# A wanted density for ZnPd (P4/mmm): finding the right strain along [100] under uniaxial stress

For ZnPd (P4/mmm), a density of 9.93 g/cm³ is wanted, with a tolerance of 0.01 g/cm³. The strain along [100] under uniaxial stress is changed from run to run, and the density is calculated each time with PBE in GPAW 26.7.0. It should be kept in mind that runs are possible at -2, -1, 0, +1 and +2 % and at no other settings.

A value of 9.96 g/cm³ is found in the first run, which is made at −2 %.

A value that is too high has been obtained. As stretching a crystal usually lowers its density, the next run is made at −1 %. This run yields 9.93 g/cm³.

The target is therefore met within the tolerance, and the search ends here after two runs.